In this example, the question is which of 11 films that contain thorium has a density of states near the Fermi level of 0.77 states/eV per atom, within 0.02 states/eV per atom. We calculate the density of states near the Fermi level for one candidate at a time, using PBEsol in the unnamed code. Earlier calculations give the mean nearest-neighbour distance of each candidate, listed in the table below.

```json
[
  {"candidate": "Th2CoN3(100)", "crystal structure": "Immm", "film": "3.5 Å", "mean nearest-neighbour distance (Å)": 2.038},
  {"candidate": "Th2CoRu(001)", "crystal structure": "–", "film": "8 Å, Ru at the surface", "mean nearest-neighbour distance (Å)": 2.645},
  {"candidate": "ThCoSi3(100)", "crystal structure": "I4mm", "film": "12.4 Å", "mean nearest-neighbour distance (Å)": 2.391},
  {"candidate": "ThB6(311)", "crystal structure": "Pm-3m", "film": "6.2 Å", "mean nearest-neighbour distance (Å)": 1.811},
  {"candidate": "ThGe2(110)", "crystal structure": "I4_1/amd", "film": "4.3 Å", "mean nearest-neighbour distance (Å)": 2.715},
  {"candidate": "Th5Sn2Pb3(11-20)", "crystal structure": "–", "film": "9 Å, Sn at the surface", "mean nearest-neighbour distance (Å)": 3.276},
  {"candidate": "ThPd2Si2(100)", "crystal structure": "–", "film": "10 Å, Pd at the surface", "mean nearest-neighbour distance (Å)": 2.542},
  {"candidate": "ThN(001)", "crystal structure": "rock salt", "film": "10.2 Å", "mean nearest-neighbour distance (Å)": 2.421},
  {"candidate": "ThPb(11-20)", "crystal structure": "R-3m", "film": "3.5 Å", "mean nearest-neighbour distance (Å)": 3.231},
  {"candidate": "Th5In2Pb3(11-20)", "crystal structure": "–", "film": "9 Å, In at the surface", "mean nearest-neighbour distance (Å)": 3.279},
  {"candidate": "ThReB4(010)", "crystal structure": "Cmmm", "film": "4.8 Å", "mean nearest-neighbour distance (Å)": 2.023}
]
```

Here a trend helps: among films that contain thorium, a larger mean nearest-neighbour distance mostly goes with a higher density of states near the Fermi level, according to earlier results. This guides which candidate to try next.

We begin with Th5Sn2Pb3(11-20). Its calculated density of states near the Fermi level is 0.84 states/eV per atom. The value lies above the target. A crystal with a smaller mean nearest-neighbour distance is therefore next: ThPb(11-20), whose mean nearest-neighbour distance is 3.231 Å. It gives 0.88 states/eV per atom. Contrary to expectation, ThPb(11-20) moved the result away from the target. The mean nearest-neighbour distance alone does not decide the outcome, and the search goes on. Because the result is too high, we choose ThGe2(110), whose mean nearest-neighbour distance of 2.715 Å is smaller. Its result is 0.77 states/eV per atom. Here we have found the crystal we wanted, after three runs.